Searching crystals of three elements for a target band gap

Which of 14 crystals of three elements has a band gap of 4.596 eV, within 0.100 eV? The band gap is calculated for one candidate at a time. The calculations use r2SCAN+D3(BJ) in GPAW. The structures came from an earlier relaxation. That relaxation used PBE. Each candidate comes with a known mean atomic mass. The values are listed here.

<table>
<tr><th>candidate</th><th>structure</th><th>mean atomic mass (u)</th></tr>
<tr><td>KNa2S3</td><td>Amm2</td><td>30.21</td></tr>
<tr><td>Zn3CdSe4</td><td>P-43m</td><td>78.05</td></tr>
<tr><td>Na2HCl</td><td>R-3m</td><td>20.61</td></tr>
<tr><td>Al3GaO6</td><td>R3</td><td>24.67</td></tr>
<tr><td>AlInO3</td><td>R3c</td><td>37.96</td></tr>
<tr><td>Ga2InN3</td><td>Cm</td><td>49.38</td></tr>
<tr><td>Zn3PbTe4</td><td>P3m1</td><td>114.22</td></tr>
<tr><td>ZnIn2Se4</td><td>I-42m</td><td>87.27</td></tr>
<tr><td>Ga3AsN2</td><td>Imm2</td><td>52.02</td></tr>
<tr><td>K4SeS4</td><td>P-43m</td><td>40.40</td></tr>
<tr><td>KAuS5</td><td>Ibam</td><td>56.62</td></tr>
<tr><td>ZnAl2O4</td><td>spinel</td><td>26.19</td></tr>
<tr><td>GaBiO3</td><td>R-3c</td><td>65.34</td></tr>
<tr><td>AlGa5As6</td><td>C222</td><td>68.76</td></tr>
</table>

The choice is guided by earlier results. In crystals of three elements, the mean atomic mass and the band gap mostly move in opposite directions. A higher mean atomic mass points to a smaller band gap.

The search begins with GaBiO3. The band gap is 2.792 eV. The result is below the target. A crystal with a lower mean atomic mass is needed. AlInO3 has a mean atomic mass of 37.96 u, and it gives 2.892 eV. This lies below the target. A lower mean atomic mass should help. Na2HCl is taken next, with a mean atomic mass of 20.61 u. The result is 4.537 eV. That is close enough to 4.596 eV. So this crystal is the answer. It took three runs.